For HfSi3O8 (C2), which share of Si replaced by Sn brings the band gap to 3.32 eV, within 0.03 eV? We calculate it with PBE, using Quantum ESPRESSO. The available runs are at 0, 33.3, 66.7 and 100 % only.

At 100 % the result is 2.59 eV.

The first run used a setting at the end of the range. Its result was too low. Only settings on one side remain. The next run uses 66.7 %. It gives 3.30 eV.

That is within the tolerance, so the search stops here.